## Matching a required effective hole mass within a set of crystals that contain tellurium

Target: an effective hole mass of 1.737 mₑ, within 0.100 mₑ, among 13 crystals that contain tellurium. Each candidate is calculated with r2SCAN in VASP, one after the other.

Earlier calculations give the band gap of each candidate, listed below.

| candidate | band gap (eV) |
|---|---|
| Zn3Te2Se (Imm2) | 1.594 |
| Mg2TeSe (R-3m) | 1.023 |
| Ga2In2Te3Se (Fmm2) | 0.473 |
| Cd4Te2SeS (Cm) | 0.901 |
| CaMg3Te8 (R-3) | 1.577 |
| SnTe2O6 (Pa-3) | 4.301 |
| Zn4TeSe3 (P3m1) | 1.039 |
| CsLiTeO4 (I-4) | 3.687 |
| Zn6Te4SeS (C222) | 1.576 |
| Cs2TeICl5 (I4mm) | 2.397 |
| Pb4TeSe2S (P4/mmm) | 0.393 |
| ZnCd4HgTe6 (Pm) | 0.848 |
| Ge4SnTe5 (Cm) | 0.495 |

In crystals that contain tellurium, the effective hole mass is mostly larger when the band gap is larger, as earlier results show. The search uses this trend to pick candidates.

First calculated is Zn3Te2Se. Its effective hole mass comes out as 0.250 mₑ. With the value too low, CsLiTeO4 follows, with a larger band gap of 3.687 eV. It yields 2.696 mₑ. The result lies above the target. Next is Cs2TeICl5, whose band gap of 2.397 eV is smaller, and the calculation gives 1.571 mₑ. Result of the search: no match. Over three runs, the computed values together with the search rule have placed the expected band gap between 2.397 eV and 3.687 eV, and no untried candidate is in that range. The closest value obtained is 1.571 mₑ for Cs2TeICl5.